### Tuning the band gap of SrS (rock salt) by pressure

For SrS (rock salt), the question was at which pressure its band gap would equal 3.394 eV, to within 0.008 eV. Runs with HSE06@PBE in GPAW 26.7.0 were made to answer it. Relaxation of the crystal structures had been carried out beforehand with r2SCAN. Only the settings 0, 1.5, 3 and 4.5 GPa were available for the runs.

A first run was made at 1.5 GPa and gave 3.497 eV. The value lay above the target, but one run did not indicate the direction of change. A second run at 0 GPa gave 3.550 eV.

A linear estimate from the last two runs put the target at about 4.4 GPa, so the next run was made at the nearest available setting, 4.5 GPa. It gave 3.395 eV. This met the target within the tolerance, which concluded the search.